Which of 15 crystals of space group P3m1 reaches a band gap of 3.58 eV, within 0.10 eV? To answer this, I computed the band gap of one candidate at a time with PBE+D3(BJ) in SIESTA 5.4.2. I took the crystal structures from earlier relaxations performed with PBEsol.

For all candidates the mean atomic mass is available beforehand. I list it in the following table.

```
candidate   mean atomic mass (u)
Be2CdHgS4                  57.41
MgCdSe2                    73.66
Cd3SeS2                    80.05
MgZn2CdO4                  41.43
GaAl3N4                    25.84
Mg3Zn5O8                   32.99
Cd2AsBr                    94.91
GaInN2                     53.14
Al2Ga4P3N3                 38.98
GaInSb2                   107.02
Al4Ga4AsP7                 42.41
GaAlN2                     31.18
SrGaSiH                    46.61
MgHg7O8                    97.28
Cd3TeSeS                   95.98
```

For crystals of space group P3m1, previous results indicate that the band gap is mostly smaller when the mean atomic mass is higher. This guided my selection.

1. I started the search with Mg3Zn5O8, whose band gap came out as 1.39 eV.
2. That is too low. Moving to a lower mean atomic mass, I calculated GaAl3N4, whose mean atomic mass is 25.84 u, and found 3.51 eV.

With 3.51 eV, GaAl3N4 lies within the tolerance of the target. The search took two runs.